# Setting strain along [010] under uniaxial stress to reach a given transverse strain in ReW3 (Immm)

Target: transverse strain of ReW3 (Immm) at −0.454 % ± 0.050 %. Variable: strain along [010] under uniaxial stress. Method PET-OMat-S, program UPET. Runs are available only at -1.6, -0.8, +0.8 and +1.6 %.

At −0.8 %: 0.237 %.

+0.8 % was chosen next because a crystal that is stretched in one direction usually shrinks across it and the value so far is too high. It gives −0.234 %.

From a linear fit to the last two runs, target near +1.55 %. Closest setting +1.6 % gives −0.456 %.

This is within the tolerance around the target of −0.454 %, so the search ends here after three runs.

Summary of all runs above, oldest first:

\begin{tabular}{lr}
\hline
strain (\%) & transverse strain (\%) \\
\hline
-0.8 & 0.237 \\
0.8 & -0.234 \\
1.6 & -0.456 \\
\hline
\end{tabular}